Locating the share of Fe replaced by Ni at which Fe (fcc) reaches a set Young's modulus

We search for the share of Fe replaced by Ni that brings the Young's modulus of Fe (fcc) to 282.28 GPa, allowing 1.00 GPa, using PBEsol in the unnamed plane-wave code. Runs are possible only at 25, 50, 75 and 100 %, so the answer is limited to these settings.

The first run, at 50 %, gives 266.19 GPa.

This is too low, and one run does not show which way to go. A second run at 75 % gives 282.89 GPa.

The result is close enough to 282.28 GPa, and no further runs are needed.